## Effective electron mass across crystals of 5 elements: a search for a target value

The target is an effective electron mass of 0.08 mₑ, with a tolerance of 0.02 mₑ. We compute candidates from 10 crystals of 5 elements one after the other, using PBEsol in the unnamed code.

The following table gives the band gap of the candidates, as obtained in earlier calculations.

| candidate | structure | band gap (eV) |
|---|---|---|
| Al2GaIn2B3P8 | Pm | 0.31 |
| Sc4AlGa2InN8 | P2/m | 0.78 |
| Zn4Cd8Te4Se5S3 | P1 | 0.62 |
| MgScGaSnN4 | Pm | 1.23 |
| Rb2Pb2IBr2Cl3 | Pmm2 | 1.60 |
| ScInSiGeO7 | P1 | 3.33 |
| BaSrZrTiO6 | Pmmm | 2.31 |
| Sc3Al3Ga2B4N12 | P3 | 1.84 |
| Mg2GeSnAs3P | P1 | 0.80 |
| Y2BiSb3Br2O8 | I4mm | 0.67 |

Earlier results for crystals of 5 elements show that those with a larger band gap mostly have a larger effective electron mass. This guides the choice of the next candidate.

1. The first candidate is MgScGaSnN4, and its effective electron mass comes out as 0.22 mₑ.
2. To lower the result, we pick Zn4Cd8Te4Se5S3, whose band gap is smaller at 0.62 eV. The calculation gives 0.08 mₑ.

With its value inside the tolerance around the target of 0.08 mₑ, this crystal completes the search after two runs.